Which of 13 crystals that contain scandium has a formation energy of −0.78 eV/atom, within 0.10 eV/atom? The formation energy is calculated with optB88-vdW in SIESTA, one candidate at a time. The volume per atom of each candidate is known from earlier calculations and is listed below.

| candidate | structure | volume per atom (Å³) |
|---|---|---|
| ScAuO2 | P6_3/mmc | 14.01 |
| LaScIr4 | F-43m | 18.24 |
| Sc2TiGeO6 | R3 | 12.07 |
| Sc2NbVSi4 | Pm | 16.26 |
| Sr2ScNbO6 | Fm-3m | 13.47 |
| YScAl2O6 | P-3m1 | 11.32 |
| Y6ScInN8 | P2/m | 14.16 |
| LiScO2 | P6_3/mmc | 12.65 |
| LiScAl6 | Fm-3m | 17.30 |
| ScSbTe2Se | R3m | 29.47 |
| Sc4Ge2Te5Se3 | R3m | 29.68 |
| ScIn3O6 | R3 | 13.03 |
| Mg2ScCuS4 | I-42m | 22.33 |

Among crystals that contain scandium, a larger volume per atom has mostly gone with a higher formation energy in earlier results, and the search uses this as a guide.

The calculation for Y6ScInN8 comes first and yields −1.95 eV/atom.

Since the value lies below the target, LaScIr4 is chosen next for its larger volume per atom of 18.24 Å³. It yields −0.74 eV/atom.

Its result meets the target of −0.78 eV/atom within the tolerance, and the search among the crystals ends.